To find the thickness of a film with (11-20) faces that gives GeTe (R3m) a surface energy of 0.168 J/m² (within 0.004 J/m²), we ran a series of PBE calculations in GPAW. For this question, the choice is limited to 4.2, 8.4, 12.7 and 16.9 Å, since those are the only settings at which runs are possible.

We start at 8.4 Å. This gives 0.205 J/m². Too high. One run is not enough to know which way to go, so the next run is at 4.2 Å. It gives 0.168 J/m². That meets the target within the tolerance, which ends the search after two runs.